## CdSe (zinc blende): thickness of a film with (110) faces required for a target mean nearest-neighbour distance

Search over the thickness of a film with (110) faces for CdSe (zinc blende), target mean nearest-neighbour distance 2.604 Å, tolerance 0.001 Å. Method MACE-MPA-0+D3(BJ), program MACE. Available settings for the runs: 4.4, 6.6, 8.8 and 11 Å. No other values can be run.

Initial setting 6.6 Å. Result: 2.620 Å. With the value too high and only one run so far, the next run is at 8.8 Å. It gives 2.622 Å.

Moving the other way, to 4.4 Å, gives 2.604 Å. That meets the target 2.604 Å within tolerance. Search stopped after three runs.

Runs, in chronological order:

```
thickness (Å)  mean nearest-neighbour distance (Å)
6.6                                          2.620
8.8                                          2.622
4.4                                          2.604
```